Using the unnamed code with PBEsol, we search for the uniaxial strain along z at which the volume per atom of Sc (hcp) equals 24.00 Å³ within 0.02 Å³. The set of available settings is limited to -3, -2.5, -2, -1.5, -1, -0.5, 0, +0.5, +1, +1.5, +2, +2.5 and +3 %.

At 0 %, the first calculation gives 23.71 Å³. Our value is too low. It is known that stretching a crystal usually gives it more volume, so the search continues with +1.5 %. This gives 24.07 Å³. From a straight line through the two most recent points, the target lies near +1.21 %. At +1 %, the nearest available setting, the result is 23.95 Å³. Between +1 % and +1.5 % the result passes through 24.00 Å³, but neither setting gives a value within the tolerance. The nearer one is +1 %, with 23.95 Å³. On a straight line between the two results, the target would sit at approximately +1.21 %.